The aim of this part is to find the strain along [0001] under uniaxial stress at which the band gap of AlBN2 (R3m) reaches 4.415 eV, to within 0.008 eV, using HSE06@PBE calculations in GPAW. Before these calculations, the structures of the crystals had been relaxed with a different method, PBEsol. Only the settings -0.5, 0, +0.5 and +1 % were available for the runs.

The first run, at 0 %, gives 4.466 eV. The result is above the target, but with only one run it is not clear in which direction to change the setting, so I ran a second calculation at −0.5 %, giving 4.494 eV. The last two runs give a straight line that meets the target at roughly +0.91 %, and the run at the closest available setting, +1 %, gives 4.391 eV. A straight line through the last two runs reaches the target at about +0.65 %, so the next run was made at the nearest available setting, +0.5 %, which gives 4.429 eV. Neither +0.5 % nor +1 % meets the tolerance, although the target of 4.415 eV lies between their results and the two settings are neighbours. The closest result is 4.429 eV, from +0.5 %. Drawing a straight line between both results gives about +0.68 % for the target.